## What biaxial strain in the (001) plane gives CoCu2AuSn4 (P2/m) the density we are after

Calculations with MACE-MPA-0, run in MACE 0.3.16, are used to find the biaxial strain in the (001) plane that brings the density of CoCu2AuSn4 (P2/m) to 9.135 g/cm³, allowing 0.010 g/cm³ either way. The calculations can only be run at a fixed set of settings, however: -3, -2, -1 and 0 %.

A first calculation at -3 % comes out at 9.221 g/cm³.
At this point the value is too high. It is well established that stretching a crystal usually lowers its density, so -1 % is the sensible next step. It gives 9.056 g/cm³.
The linear estimate from the two latest runs is about -2.0 %. Running at -2 %, the nearest possible setting, gives 9.140 g/cm³.
The result is within the tolerance, so the search finishes after three runs.

The table below lists every calculation described above, in the order in which it was carried out.

| strain (%) | density (g/cm³) |
|---|---|
| -3 | 9.221 |
| -1 | 9.056 |
| -2 | 9.140 |